Among 10 crystals that contain oxygen, one with a minimum direct gap of 2.88 eV, within 0.07 eV, was sought. Each candidate was calculated in turn with vdW-DF-cx in SIESTA. The crystal structures had been relaxed with rev-vdW-DF2 before these calculations.

Known values of mean atomic mass for the candidates are listed below.

| candidate | structure | mean atomic mass (u) |
|---|---|---|
| MoO3 | Pnma | 35.99 |
| TaPb3PO8 | R3m | 73.96 |
| Ga2Ge2O5 | P-3m1 | 40.52 |
| NbPb3PO8 | R3m | 67.19 |
| Pb3AsPO8 | R3m | 65.81 |
| VPb3PO8 | R3m | 63.96 |
| MgGe2Sn3O6 | P4mm | 51.81 |
| PbC2O4 | P-1 | 42.17 |
| Sn5O6 | P2_1/c | 62.69 |
| Ge3Sn5O8 | P4mm | 58.71 |

Earlier results for crystals that contain oxygen showed that those with a higher mean atomic mass mostly had a larger minimum direct gap. This guided the choice of candidates.

The search started from PbC2O4, which gave 2.73 eV. Being too low, this pointed to a crystal with a higher mean atomic mass. The choice was MgGe2Sn3O6, with 51.81 u, and it gave 1.90 eV. MgGe2Sn3O6 did not follow the rule of thumb, and its result lay further from the target. The mean atomic mass was thus not all that counted, and the search went on. Since the value was too low, NbPb3PO8 was calculated next, as its mean atomic mass of 67.19 u was higher. The result was 2.86 eV. With this, the crystal matching 2.88 eV had been found, after three runs.